### CaMn2AsP (P3m1): pressure required for a given volume per atom

The aim was to find the pressure at which the volume per atom of CaMn2AsP (P3m1) reached 18.282 Å³, within 0.100 Å³. This was determined by calculations with PBE in GPAW 26.7.0. Calculations could be carried out only at 0, 2, 4 and 8 GPa.

At 8 GPa, the starting point, the result was 17.386 Å³. 4 GPa was tried next and gave 18.326 Å³. It had been chosen because the value was too low and because pressure lowers the volume per atom. The result lay within the tolerance around the target of 18.282 Å³, so no further run was made. An interpolation between the runs gave about 4.19 GPa as the setting for exactly 18.282 Å³.